# Which of the aluminium vacancies comes closest to the wanted defect formation energy

Among 15 aluminium vacancies, one is sought whose defect formation energy equals 8.775 eV to within 0.300 eV. Candidates are calculated one by one with PET-OMat-S in UPET 0.3.1. The table lists the outward shift of the neighbours of each candidate, taken from earlier calculations.

| candidate | crystal structure | defect | mean outward shift of neighbours (Å) |
|---|---|---|---|
| Al2GaN3 | P6_3mc | Al vacancy (site 2 of 2), cell of 47 atoms | 0.2 |
| Ti6AlTlN2 | Fm-3m | Al vacancy, cell of 39 atoms | 0.1 |
| AlIn2SbP2 | Imm2 | Al vacancy, cell of 29 atoms | -0.3 |
| AlGa2P3 | P3m1 | Al vacancy, cell of 23 atoms | 0.0 |
| AlGaAg2Te4 | I-4 | Al vacancy, cell of 31 atoms | -0.2 |
| ScAlGaN3 | P3m1 | Al vacancy (site 2 of 2), cell of 35 atoms | 1.3 |
| ScAl3Ga2N6 | Cm | Al vacancy (site 1 of 3), cell of 35 atoms | 0.2 |
| AlInAsP | R3m | Al vacancy, −1.5% biaxial strain in the (0001) plane, cell of 27 atoms | -0.6 |
| AlGaInSb3 | P3m1 | Al vacancy, cell of 23 atoms | -0.5 |
| Al2CoRh | P4/mmm | Al vacancy, cell of 31 atoms | 0.0 |
| Al3Ga3SbAs5 | P3m1 | Al vacancy (site 2 of 3), cell of 35 atoms | -0.1 |
| AlP | zinc blende | Al vacancy, cell of 53 atoms | 0.0 |
| ZrAl2 | P6_3/mmc | Al vacancy (site 1 of 2), cell of 35 atoms | -0.1 |
| AlGaAg2Se4 | I-4 | Al vacancy, cell of 31 atoms | -0.2 |
| Al6SbAs5 | P3m1 | Al vacancy (site 4 of 6), cell of 35 atoms | -0.2 |

Previous results for aluminium vacancies relate the two properties. Those with a larger outward shift of the neighbours mostly have a higher defect formation energy, and this directs the choice.

For the first candidate, the Al vacancy in AlGa2P3, the calculated defect formation energy is 4.746 eV. A value below the target calls for a larger outward shift of the neighbours. The choice is the Al vacancy in Al2GaN3, whose outward shift of the neighbours is 0.2 Å, and its result is 8.664 eV. This crystal is the one sought, and the search ends.